**Control of the electron affinity of CrSBr (single layer) by the strain along the line at right angles to a shortest lattice vector under uniaxial stress**

Calculations with HSE06 in Quantum ESPRESSO 7.5 locate the strain along the line at right angles to a shortest lattice vector under uniaxial stress at which the electron affinity of CrSBr (single layer) comes to 5.478 eV, accepting a deviation of 0.020 eV. The structures come from a prior relaxation with r2SCAN. We compute this quantity only at -2.4, -1.2, 0, +1.2 and +2.4 %.

A first calculation at -1.2 % gives 5.233 eV. Being too low, this result needs a second run to indicate the direction. At 0 %, we obtain 5.318 eV. Drawing a straight line through the two latest results places the target at about +2.3 %. At the nearest setting, +2.4 %, we find 5.483 eV. With this value inside the tolerance around the target of 5.478 eV, the search concludes.